The question is which of 17 crystals of space group Cm has a bulk modulus of 164.70 GPa, within 6.00 GPa. I calculated the bulk modulus for one candidate at a time, with PET-MAD-S 1.6 in UPET. The volume per atom of every candidate is already known from earlier calculations. I have listed them below.

```
candidate     volume per atom (Å³)
Al3In2Sb2P3                  25.91
Ta3NbAs2P2                   16.57
Ge4Sb2IBr                    27.86
Mg3Zn5Te8                    30.40
GaBP2                        15.47
Mg2Cd3Te3Se2                 31.55
TaNbP4                       16.04
RbKY2Cd2As4                  27.22
Al3GaSb3As                   27.68
AlGa2P2N                     16.82
Ti5WC3                       12.94
Al2GaSb2N                    21.10
Al4Sb2AsP                    25.34
TaWMoP3                      14.88
Al3GaIn2Sb6                  31.13
HfTiCN                       11.02
Zn3Hg5Se4S4                  25.20
```

For crystals of space group Cm, earlier results link the two properties in opposite directions. Those with a larger volume per atom mostly have a lower bulk modulus. I picked candidates on that basis.

Mg2Cd3Te3Se2 came first. Its bulk modulus is 40.92 GPa. The result is below the target. I moved to a crystal with a smaller volume per atom, AlGa2P2N with 16.82 Å³. It comes out at 101.02 GPa. Too low, so I picked Ti5WC3, whose volume per atom is smaller at 12.94 Å³. Its result is 168.66 GPa. That matches the target of 164.70 GPa. The search ends with this crystal, after three runs.